The question is which of 11 crystals of space group R3m has a band gap of 0.99 eV, within 0.05 eV. The band gap is calculated with TM in VASP, one candidate at a time. Structure relaxation was done earlier, with r2SCAN.

Below is the mean atomic mass of each candidate, which is already known.

```
candidate,mean atomic mass (u)
InGaZnO4,44.85
Ga4In3Sb7,105.41
InSiP,57.96
Ga4In3P7,60.01
Sc4ZnAs4S,57.70
GaSiP,42.93
Cd5Te2Se3,105.42
InCdSbS,95.26
TlSiP,87.81
AlSiP,28.68
Zn5Te2Se3,81.90
```

Earlier results for crystals of space group R3m show that those with a higher mean atomic mass mostly have a smaller band gap. I used this to choose the candidates. Cd5Te2Se3 comes first. The calculation gives 0.36 eV. That is too low, so the next candidate has a lower mean atomic mass: Zn5Te2Se3, at 81.90 u. It gives 0.76 eV. The linear estimate from the last two results is a mean atomic mass of about 68.38 u. The closest remaining candidate is Ga4In3P7, at 60.01 u, giving 0.99 eV. This crystal is the one being sought, so the search ends after three runs.